Finding the right biaxial strain in the (001) plane for a chosen density in InP (zinc blende)

At which biaxial strain in the (001) plane does the density of InP (zinc blende) reach 4.924 g/cm³, give or take 0.008 g/cm³? Calculations with Vashishta in LAMMPS can answer that. The choice is limited to the settings that can actually be calculated, namely -4.5, -3, -1.5 and 0 %.

The search opens at 0 %, with a result of 4.792 g/cm³. The value so far is too low. Since stretching a crystal usually lowers its density, the next setting to try is −3 %, which gives 4.900 g/cm³. The value is heading toward the target but falls short, so we push on to −4.5 %, which gives 4.939 g/cm³. Neither −4.5 % nor −3 % works. These neighbouring settings give results on either side of the target of 4.924 g/cm³, but both fall outside the tolerance. The best we can do is −4.5 %, which gives 4.939 g/cm³, while a straight line between the two results crosses the target at about −3.9 %.